# Which thickness of a film with (10-10) faces gives CdTe (wurtzite) the band gap I wanted

I wanted to find the thickness of a film with (10-10) faces at which CdTe (wurtzite) has a band gap of 3.085 eV, give or take 0.040 eV, and used PBE0@PBE in GPAW 26.7.0 to get there. The crystal structures come from a prior PBE relaxation. For this I'm restricted to runs at 4, 8.1, 12.1 and 16.1 Å.

I started at 8.1 Å and got 2.720 eV. This is below the target, but one run isn't enough to know where to go, so the second run was at 4 Å, giving 3.090 eV. That is within the tolerance, so I stopped there.